For BN (wurtzite), we look for the shear strain between [1-100] and [11-20] at which the band gap comes to 4.948 eV, allowing 0.007 eV either way. We use LDA in CP2K for each calculation. We can only run the calculations at the following settings: 0, +1.12, +2.25 and +3.38 %. Values in between are not available.

The first run, at +1.12 %, gives 4.993 eV. Too high. To see which way the value moves, we need a second run, this time at +2.25 %. It gives 4.945 eV. We have hit the target of 4.948 eV closely enough, so no more runs are needed. In total the search took two runs.